To find a crystal with a mean nearest-neighbour distance of 2.4408 Å within 0.0200 Å among 13 crystals of space group P4/nmm that contain oxygen, candidates are calculated one after another with PBE+D3(BJ) in VASP.

For all candidates, the mean atomic mass is available beforehand:

```
candidate	mean atomic mass (u)
MgO	20.15
LaBiS2O	85.60
LiTlSO	64.84
LaBiTe2O	123.82
ScBiS2O	66.81
ZnSn2O3	58.47
NdIO	95.71
Sb2Se2O	83.49
SnSO	55.59
Bi2Se2O	118.38
LuIO	105.96
LaBiSe2O	104.37
CdSnO2	65.78
```

Among crystals of space group P4/nmm that contain oxygen, a higher mean atomic mass mostly goes with a larger mean nearest-neighbour distance, according to earlier results. The search uses this trend to pick the next candidate.

First, CdSnO2 is calculated, giving a mean nearest-neighbour distance of 2.2412 Å. With the result below the target, the search moves to a higher mean atomic mass and takes NdIO (95.71 u), which gives 2.6817 Å. A straight line through the last two results puts the target at a mean atomic mass of about 79.34 u. Of the remaining candidates, Sb2Se2O comes nearest with 83.49 u and gives 2.5121 Å. Since the result exceeds the target, the next choice is ScBiS2O, whose mean atomic mass of 66.81 u is lower. It yields 2.4130 Å. At this point the search is closed without a result. Its guiding rule and the values obtained so far require mean atomic mass between 66.81 u and 83.49 u. The untried candidates all lie outside this window. The nearest computed value was ScBiS2O's, at 2.4130 Å.